# A search among crystals that contain hafnium for a wanted value of mean nearest-neighbour distance

Which of the 12 crystals that contain hafnium has a mean nearest-neighbour distance within 0.030 Å of 2.510 Å? I calculated the candidates in turn with PBE, using VASP. The candidates and their known mean atomic masses are as follows.

```
candidate            mean atomic mass (u)
ZrHf4N5 (Immm)                      87.52
HfTi2Sn3O9 (P4mm)                   51.62
LaHfNO2 (Pmma)                      72.68
HfSi5N8 (R-3m)                      30.78
Zr3HfO8 (Cmmm)                      48.35
Hf2TiPb3O9 (P4/mmm)                 78.03
Hf4Ni7Ge6 (Im-3m)                   91.80
Sr2Hf2Pb2Bi (Cc)                   165.09
Y2HfGeO7 (Cm)                       49.18
ZrHfO4 (I4_1/a)                     55.62
Hf2NiRu (Heusler)                  129.19
Sr2ZrHfO6 (P4/m)                    54.09
```

Among crystals that contain hafnium, a higher mean atomic mass has generally gone together with a larger mean nearest-neighbour distance in earlier results. The selection here is guided accordingly. For the first candidate, LaHfNO2, the mean nearest-neighbour distance comes out as 2.159 Å. The value is too low. Moving to a higher mean atomic mass, the next candidate was Hf4Ni7Ge6, with 91.80 u, and it gave 2.543 Å. A linear estimate from the last two results points to a mean atomic mass near 90.16 u. The closest remaining candidate is ZrHf4N5, at 87.52 u, which gives 2.258 Å. I have to report that the search did not turn up the crystal. From the data collected so far, and following the selection rule, its mean atomic mass ought to lie between 87.52 u and 91.80 u. No candidate that has not yet been tried sits in that window. For reference, the closest result was 2.543 Å for Hf4Ni7Ge6.